# Density of GaB5As2N4 (P3m1) as a function of pressure

This section determines the pressure at which GaB5As2N4 (P3m1) has a density of 4.469 g/cm³, within 0.030 g/cm³, using GFN1-xTB in tblite. Runs are restricted to 0, 2, 4 and 8 GPa, and no intermediate settings can be computed.

The first run, at 2 GPa, gives 4.341 g/cm³.

So far the value is too low. Since pressure raises the density, the next setting lies on the side that corrects this, and 4 GPa gives 4.468 g/cm³. With this, the search is complete after two runs.